# Tuning the density of WMoO6 (P4/mmm) by pressure

At which pressure does the density of WMoO6 (P4/mmm) come to 5.90 g/cm³, within 0.01 g/cm³? Calculations with r2SCAN in VASP 6.6.1 answer this. Runs are available only at the following settings: 0, 2.5, 5 and 10 GPa.

The first calculation is done at 0 GPa and comes out at 5.68 g/cm³. At this point the value is too low. We know that pressure raises the density. Following that, the next choice is 5 GPa, and the result is 5.80 g/cm³. A straight line through the last two runs reaches the target at about 9.2 GPa. The nearest available setting is 10 GPa, which gives 5.90 g/cm³. This meets the target: 10 GPa, with 5.90 g/cm³.